Ionisation energy across films that contain oxygen and choice of a crystal with the wanted value

Using VASP with PBEsol, the ionisation energy was computed candidate by candidate to find which of 15 films that contain oxygen comes to 5.9 eV within 0.1 eV. Each candidate's band gap has been obtained in earlier calculations. The values are summarised in the following table.

| candidate | crystal structure | film | band gap (eV) |
|---|---|---|---|
| GeO2(0001) | P3_221 | 9.5 Å | 3.51 |
| Mg3Zn2O5(110) | – | 7 Å, Zn at the surface | 0.94 |
| Al2O3(0001) | – | 9 Å, Al at the surface | 4.86 |
| Ta2O5(010) | Cmmm | 19.5 Å | 0.89 |
| In2O3(0001) | R-3c | 14.5 Å | 1.24 |
| CaLaAlO4(100) | I4mm | 3.7 Å | 3.20 |
| KIO3(11-20) | R3m | 12.3 Å | 2.75 |
| RbSO2F(001) | P2_1/m | 6.8 Å | 4.41 |
| K2HBrO(100) | P2_1/m | 12.6 Å | 3.38 |
| SiO2(001) | C2/c | 3.4 Å | 4.73 |
| KLaC2O6(100) | Pmn2_1 | 5.1 Å | 3.62 |
| ScTaO4(001) | P2/c | 10.2 Å | 3.29 |
| La2CdSnO6(001) | P2_1/c | 6.0 Å | 2.16 |
| Al2Ge2O7(001) | C2/c | 9.1 Å | 3.42 |
| InAgO2(11-20) | R-3m | 8.2 Å | 0.46 |

Among films that contain oxygen, a larger band gap has mostly gone with a higher ionisation energy in earlier results, and the choice of candidates follows this trend.

Calculation starts with La2CdSnO6(001), which gives 5.6 eV. Below target. Next is CaLaAlO4(100), chosen for its larger band gap (3.20 eV), with the result 4.7 eV. This step, to CaLaAlO4(100), took the result away from the target despite the rule of thumb, and the band gap is therefore not all that matters. Since the value falls short, a candidate with a larger band gap comes next. That is SiO2(001) (4.73 eV), which gives 8.4 eV. The linear estimate based on the last two results is a band gap of about 3.70 eV. Of the candidates not yet calculated, KLaC2O6(100) (3.62 eV) lies nearest and yields 5.9 eV. Hence this crystal is the one being looked for, and no further candidates need to be examined.